# The biaxial strain in the (001) plane at which TiVO4 (Cmmm) reaches a target density

At which biaxial strain in the (001) plane does the density of TiVO4 (Cmmm) come to 4.273 g/cm³, within 0.009 g/cm³? Calculations with PBE, run in VASP 6.6.1, are used to find out. Runs can be carried out at 0, +1, +2 and +3 %, and nowhere in between.

Starting at 0 %, the result is 4.340 g/cm³. At this stage the result is too high. It is known that stretching a crystal usually lowers its density, so the search moved to +2 %, which gave 4.217 g/cm³. A linear estimate from the last two runs puts the target at roughly +1.1 %. The closest setting available is +1 %, and it gives 4.279 g/cm³. This lies within the tolerance, so the search ends here.